Screening of crystals of space group P4/mmm for effective hole mass

Among 12 crystals of space group P4/mmm, a crystal is sought whose effective hole mass equals 1.30 mₑ, within 0.04 mₑ. Each candidate is calculated in turn with AM05 in VASP.

Values of the band gap, taken from earlier calculations, are shown for every candidate in the table.

| candidate | band gap (eV) |
|---|---|
| Ba2TiPbO6 | 0.78 |
| ScH2F | 2.06 |
| CaZrAl2O6 | 1.76 |
| Ba2ZrTiO6 | 2.26 |
| ScAl2GaN4 | 0.67 |
| YScAl2N4 | 0.36 |
| SrMgSe2 | 0.91 |
| SrMgO2 | 1.87 |
| SrMgS2 | 1.62 |
| HfPbSO2 | 1.37 |
| BaZrAl2O6 | 1.72 |
| LaScAl2O6 | 1.98 |

Guided by earlier results for crystals of space group P4/mmm, in which a larger band gap mostly came with a larger effective hole mass, the search picks its candidates accordingly.

As a starting point, SrMgSe2 is calculated, giving an effective hole mass of 0.31 mₑ. The value is below the target. Moving to a larger band gap, the search turns to ScH2F (2.06 eV), which gives 0.64 mₑ. Because the last result is too low, Ba2ZrTiO6 is chosen next for its larger band gap, 2.26 eV. It yields 1.30 mₑ. This crystal is therefore the one sought, and the search ends.